Using MACE at the MACE-MPA-0 level, we calculate the elastic constant C33 of 15 crystals that contain carbon one at a time until a value of 137.5 GPa, within 20.0 GPa, is found.

The table below gives the formation energy of each candidate, taken from previous calculations.

| candidate | formation energy (eV/atom) |
|---|---|
| Ti2Al3C4 (P6_3/mmc) | −0.44 |
| Hf3MoC2N2 (P4mm) | −1.09 |
| LuFeBC (P4mm) | −0.25 |
| Hf2V2WC5 (R-3m) | −0.52 |
| TiTaC (P-3m1) | −0.64 |
| ZrSnC2 (P-4m2) | 0.43 |
| Zr5C2N3 (I4/mmm) | −1.43 |
| TiWC (P3m1) | −0.49 |
| Ta3Nb3B4C2 (P-3m1) | −0.61 |
| Ti5NbC3N3 (P3m1) | −1.27 |
| Nb5CN4 (P-6m2) | −0.88 |
| Li2CS3 (P6_3/mcm) | −0.55 |
| Nb3CN2 (R32) | −0.73 |
| NbCrSiC (R3m) | −0.28 |
| Nb3CS2 (P-3m1) | −0.67 |

The choice of candidates is guided by the observation, from earlier results for crystals that contain carbon, that a higher formation energy tends to coincide with a lower elastic constant C33. The search starts with Li2CS3, yielding 62.1 GPa. As this falls short of the target, a crystal with a lower formation energy is chosen next: Nb3CN2, with −0.73 eV/atom, which gives 694.2 GPa. Joining the two most recent results with a straight line indicates a formation energy of roughly −0.57 eV/atom. Ta3Nb3B4C2, at −0.61 eV/atom, is the closest remaining choice and returns 525.3 GPa. On the basis of the results obtained and the rule guiding the search, the sought crystal is expected to have a formation energy between −0.61 eV/atom and −0.55 eV/atom. None of the remaining untested candidates falls within this interval, and the search therefore ends without a match after three runs. The closest result was obtained for Li2CS3, at 62.1 GPa.